### Search over strain along [001] under uniaxial stress for a target density in SrTiO3 (cubic perovskite)

We run Quantum ESPRESSO 7.5 with LDA at several values of the strain along [001] under uniaxial stress until the density of SrTiO3 (cubic perovskite) lies within 0.004 g/cm³ of 5.393 g/cm³. We restrict the calculations to the settings -3, -2, -1 and 0 %, since the setup admits no others.

At 0 %, the first calculation yields 5.307 g/cm³. So far the value is too low. We know that stretching a crystal usually lowers its density. The next run therefore uses −2 % and returns 5.366 g/cm³. A linear estimate from the last two runs places the target near −2.9 %. We run at −3 %, the closest setting available, and obtain 5.395 g/cm³. The value falls within the tolerance. We stop the search.

Below we list the runs described so far, one row per run, in order of execution.

| strain (%) | density (g/cm³) |
|---|---|
| 0 | 5.307 |
| −2 | 5.366 |
| −3 | 5.395 |